**Finding the share of Si replaced by Ge at which Pt2Si (I4/mmm) reaches a given mean nearest-neighbour distance**

At which share of Si replaced by Ge does the mean nearest-neighbour distance of Pt2Si (I4/mmm) come to 2.497 Å, to within 0.002 Å? We answer this question with PBE calculations in CP2K 2026.2. The admissible settings for a run are 0, 25, 50, 75 and 100 %. No other values can be treated.

We begin at 50 %, which yields 2.515 Å. This value is too high. One run alone cannot show which way to go, so we next calculate at 75 %, with the result 2.517 Å. The result moved away from the target. A run on the opposite side, at 0 %, yields 2.491 Å. A linear estimate from the last two results places the target near 17 %. We therefore run at 25 %, the nearest setting available, and obtain 2.497 Å. This lies within the tolerance of the target, and the search ends here after four runs.